### Screening crystals of three elements for a wanted minimum direct gap

Among 15 crystals of three elements, one with a minimum direct gap of 2.162 eV (tolerance 0.100 eV) is sought. Each candidate is calculated in turn with PBE+D3(BJ) in CP2K 2026.2.

The table lists the formation energy of every candidate, as known from earlier calculations.

| candidate | structure | formation energy (eV/atom) |
|---|---|---|
| ZnCdSe2 | P3m1 | -0.59 |
| HgZnTe2 | P-4m2 | -0.23 |
| GaIn3Se4 | Cm | -0.47 |
| Bi4S3O3 | C2 | -0.75 |
| CsIF2 | R-3m | -1.98 |
| GaInS3 | R-3 | -0.68 |
| SiGeN2 | R3m | -0.57 |
| BaLi2S2 | P-3m1 | -1.74 |
| K8Te3Se | Pm-3m | -1.04 |
| Li3SI | R3 | -1.43 |
| LiAgS | half-Heusler | -0.75 |
| Ga4As3P | I-42m | -0.35 |
| GaIn2P3 | P3m1 | -0.27 |
| SnPbI4 | P2/m | -0.94 |
| GaAlN2 | R3m | -1.01 |

The choice is guided by earlier results for crystals of three elements: a higher formation energy mostly means a smaller minimum direct gap.

The first candidate is LiAgS, with a minimum direct gap of 0.597 eV.

The result is too low. Li3SI, with the lower formation energy of -1.43 eV/atom, follows and gives 3.664 eV.

A linear estimate places the target near a formation energy of -1.10 eV/atom. Of the remaining candidates, K8Te3Se (-1.04 eV/atom) is closest and yields 2.186 eV.

So this crystal is the one sought.